The question addressed was at what strain along [001] under uniaxial stress the density of states near the Fermi level of HfWO4 (P4/mmm) would be 0.66 states/eV per atom, with a tolerance of 0.01 states/eV per atom. It was answered by a series of SCAN calculations in VASP. The atomic positions and cell shapes were taken from an earlier relaxation with PBEsol. Only the settings -1.5, -0.75, 0, +0.75 and +1.5 % were accessible to the calculations.

The search began at 0 %, where the result was 0.62 states/eV per atom.

This was lower than the target. A single result did not show in which direction to move, so the calculation was repeated at +0.75 %, which gave 0.67 states/eV per atom.

This value satisfied the tolerance set for the target, and the search finished after two runs in total.